### Finding the biaxial strain in the (001) plane that gives In3As2P (Imm2) the volume per atom I want

To find the biaxial strain in the (001) plane at which In3As2P (Imm2) has a volume per atom of 27.636 Å³ (within 0.030 Å³), I ran a series of GFN1-xTB calculations with tblite. Runs are only possible at -1.6, -0.8, 0, +0.8 and +1.6 %, so the answer has to come from one of those settings.

The search begins at 0 %, which gives 27.514 Å³. Because stretching a crystal usually gives it more volume, a result that is too low points toward +1.6 %. Running that setting gives 27.774 Å³. Drawing a straight line through the two most recent points puts the target near +0.75 %, so the next run is at +0.8 %, the closest setting available, and it yields 27.650 Å³. That meets the target within the tolerance, so we can stop here.